Worked exercise: finding the pressure that gives HfPbSO2 (Pmm2) a chosen minimum direct gap

We want the pressure at which HfPbSO2 (Pmm2) has a minimum direct gap of 1.309 eV. A deviation of up to 0.010 eV is acceptable. The calculations use PBEsol in VASP. The allowed settings are 0, 4, 8, 12 and 16 GPa, and no others.

The first run is at 0 GPa. It gives 1.375 eV. The first setting lies at the end of the range. Its value is too high. So the search continues on the one side that is left, with 8 GPa. This gives 1.237 eV.

From the last two points, a straight line predicts the target at roughly 3.8 GPa. We choose 4 GPa, which is closest. The result is 1.306 eV. That is close enough to 1.309 eV. No further run is needed.